For K2CuSb (Cmcm), we search for the biaxial strain in the (001) plane that gives a strain normal to the plane of 1.046 % within 0.200 %, calculating each setting with PET-OMAD-S in UPET 0.3.1. Keep in mind that calculations are available only at -2, -1, +1 and +2 %, so the answer has to be one of these settings.

At +2 %, the first calculation yields -1.746 %. So far the result is too low. Recall that a crystal that is stretched in a plane usually gets thinner across it. Following that, we try -1 % next and obtain 0.964 %. This is within the tolerance, so the search stops here.